This section seeks the pressure that brings the band gap of Ca3HfTiO7 (I4mm) to 2.80 eV within 0.01 eV, using a series of TASK calculations in VASP 6.6.1. The structures used here are those obtained from a previous relaxation with r2SCAN. The set of settings at which calculations were possible is limited to 0, 4, 8, 12 and 16 GPa.

A first run is made at 0 GPa, giving 2.64 eV. A value that is too low at an extreme setting leaves only one direction open. Accordingly, 8 GPa was examined next, and it gave 2.75 eV.

On a linear estimate from the last two points, the target should be reached at roughly 11.6 GPa. At 12 GPa, the nearest setting available, the calculation gives 2.79 eV. With this result inside the tolerance, the search is complete after three runs.